The task is to locate the strain along [1-100] under uniaxial stress at which MgZn2BeS4 (R3m) reaches a mean nearest-neighbour distance of 2.2485 Å, with a tolerance of 0.0006 Å. Calculations were done with PET-MAD-S 1.6 in UPET. Runs are available only at -2.4, -1.2, 0, +1.2 and +2.4 %.

First, at 0 %: 2.2602 Å. At this stage the value is too high. Given that stretching a crystal usually moves its atoms apart, −1.2 % is the setting to try. It returns 2.2541 Å.

On a linear estimate the target lies at about −2.3 %. Running at the nearest available setting, −2.4 %, yields 2.2484 Å. The result meets the target (2.2485 Å) within tolerance. Search complete.

Below is the complete list of runs, kept in the order they were performed.

```
strain (%),mean nearest-neighbour distance (Å)
0,2.2602
-1.2,2.2541
-2.4,2.2484
```